In this example, the question is which of 11 crystals of space group P-4m2 has a minimum optical phonon frequency of 59.17 cm⁻¹, within 4.00 cm⁻¹. We calculate the minimum optical phonon frequency for one candidate at a time, using GFN1-xTB in tblite. Since the volume per atom of each candidate was calculated earlier, we can list it right away:

| candidate | volume per atom (Å³) |
|---|---|
| GaIn3P4 | 25.3 |
| AlGa7As8 | 23.8 |
| Si14GeSn | 22.6 |
| Ga4AsP3 | 22.9 |
| In3AsP2 | 27.0 |
| NbSi3C4 | 12.0 |
| Si2GeC | 16.3 |
| Si7Sn | 23.0 |
| AlGa2InAs4 | 23.9 |
| In4AsP3 | 26.9 |
| Al4AsP3 | 21.5 |

What do earlier results for crystals of space group P-4m2 tell us? Mostly, a larger volume per atom goes together with a lower minimum optical phonon frequency, and we will let this guide the choice.

1. The first candidate is AlGa2InAs4, and its minimum optical phonon frequency comes out as 31.51 cm⁻¹.
2. This is too low, so a crystal with a smaller volume per atom is taken next: Al4AsP3, with 21.5 Å³. It gives 74.77 cm⁻¹.
3. A straight line through the last two results puts the target at a volume per atom of about 22.4 Å³. Among the crystals left, Si14GeSn comes nearest (22.6 Å³), and it gives 70.42 cm⁻¹.
4. The value lies above the target. A crystal with a larger volume per atom is therefore next: AlGa7As8, whose volume per atom is 23.8 Å³. It gives 35.84 cm⁻¹.
5. From the last two results, a linear estimate points to a volume per atom of roughly 23.0 Å³. We try Si7Sn, whose volume per atom of 23.0 Å³ is nearest, and obtain 59.61 cm⁻¹.

Here we have found the crystal we wanted, after five runs.